We're looking through 11 crystals of space group P-4m2 that contain fluorine for a lattice parameter a of 2.7911 Å, with a tolerance of 0.0300 Å. The lattice parameter a of each candidate is calculated with PBE in VASP 6.6.1 as we go.

The table gives the mean atomic mass for all the candidates, known beforehand.

```
candidate,mean atomic mass (u)
V3C2F,32.6
LuTaN2F2,70.3
Ba2Hf2N3F3,73.1
LuNbN2F2,55.6
Ti3C2F,31.1
Cu2PF,44.3
Cu2AsF,55.3
Cr2HF,31.0
LuVN2F2,48.7
ScTaN2F2,48.7
Cu2NF,40.0
```

Because earlier results for crystals of space group P-4m2 that contain fluorine show a higher mean atomic mass mostly paired with a larger lattice parameter a, the mean atomic mass guides which candidate to try. We start with Cu2PF, whose lattice parameter a comes out as 3.0077 Å. That is too high, so a crystal with a lower mean atomic mass comes next: Cu2NF, with a mean atomic mass of 40.0 u. It gives 2.9406 Å. The result exceeds the target, and the search turns to a lower mean atomic mass. The choice is V3C2F, at 32.6 u, which yields 2.7774 Å. So the search is over, since this crystal is the one being looked for.